The aim is to find the pressure at which InI (Cmcm) has a minimum direct gap of 0.99 eV, within 0.03 eV. Each run is a PBEsol calculation in Quantum ESPRESSO 7.5. The structures come from an earlier relaxation with r2SCAN. Only 0, 1.5, 3 and 6 GPa are possible as settings for the runs.

The first setting is 0 GPa, and it gives 1.24 eV. The result of the first run, taken at an end of the available settings, is too high. This leaves the settings on one side only. With 3 GPa, the calculation gives 0.82 eV. Drawing a straight line through the last two results puts the target near 1.8 GPa. The next run is at 1.5 GPa, the nearest setting available, and gives 1.00 eV. That meets the target within the tolerance, so the search finishes with three runs.

The table below lists every run described above, in the order in which it was made.

```
pressure (GPa)  minimum direct gap (eV)
0                                  1.24
3                                  0.82
1.5                                1.00
```